The minimum optical phonon frequency of Al2Os (I4/mmm) depends on the biaxial strain in the (001) plane, and the task is to find the setting at which it equals 243.9 cm⁻¹ within 1.0 cm⁻¹. All calculations use PBEsol in the unnamed plane-wave code. The calculations are possible at the settings -1.6, -0.8, 0, +0.8 and +1.6 % and at no others.

The initial run is made at 0 % and gives 252.2 cm⁻¹.

The value lies above the target. Since one run alone does not indicate the direction to take, a second calculation is done at +0.8 %, which gives 244.1 cm⁻¹.

The value now agrees with the target of 243.9 cm⁻¹ within the tolerance, and the search is complete after two runs.